The question is which of 11 crystals of space group Pmmm has a density of 4.31 g/cm³, within 0.20 g/cm³. I calculated the density for one candidate at a time, with PBE in VASP.

The mean atomic mass is already known for each candidate. Here it is:

```
candidate  mean atomic mass (u)
HfSi2B4                      40
Be3ReH                       43
ZnSeS                        59
TiAl3                        32
AlSiN                        23
Ga5InP6                      54
Hf3MoSi                     132
ZrH4                         19
Al5P2                        28
Hf2H3                        72
KFeO2                        32
```

I went by a trend seen in earlier results for crystals of space group Pmmm. Those with a higher mean atomic mass mostly have a higher density. The first candidate is Hf2H3. Its density comes out as 8.29 g/cm³. The result is above the target. I moved to a crystal with a lower mean atomic mass, ZrH4 with 19 u. It comes out at 3.34 g/cm³. The last two results, on a straight line, reach the target at a mean atomic mass near 29 u. Among the candidates left, Al5P2 is nearest with 28 u. It comes out at 1.92 g/cm³. With Al5P2, the rule of thumb failed. Other factors besides mean atomic mass matter here. To raise the result, ZnSeS is tried, with a higher mean atomic mass of 59 u. It gives 4.29 g/cm³. So this is the crystal that meets 4.31 g/cm³.